Using PBEsol in VASP, I searched for the biaxial strain in the (010) plane at which Si4Ge3Sn2C3 (Cm) has an in-plane stress of -6.380 GPa, to within 0.500 GPa. The available runs cover -2.4, -1.2, +1.2 and +2.4 % and nothing in between.

I start at +1.2 % and get 2.449 GPa. With the value too high, I used what is known from physics: more stretching needs more tensile stress. That pointed me to -1.2 %, and the run gave -2.929 GPa. A linear estimate gives about -2.7 %. The nearest available setting is -2.4 %, and there the value is -6.157 GPa. That is within the tolerance, so I ended the search here after three runs.